# Which biaxial strain in its plane brings the band gap of InSbTe3 (single layer) to a set value?

At which biaxial strain in its plane does the band gap of InSbTe3 (single layer) reach 0.252 eV, within 0.008 eV? You answer this with PBE calculations in PySCF. You start from structures that were already relaxed with PBEsol. You can run the calculation only at -1.5, -0.75, 0, +0.75 and +1.5 %.

The search begins at -1.5 %, which gives 0.207 eV. Since the first run sits at an end of the available range and falls short of the target, the search continues on the one side that is left. The next run uses 0 % and gives 0.286 eV. A straight line through the two latest points meets the target at roughly -0.65 %. At -0.75 %, the nearest setting, the result is 0.247 eV. The value is within the tolerance, and the search ends after three runs.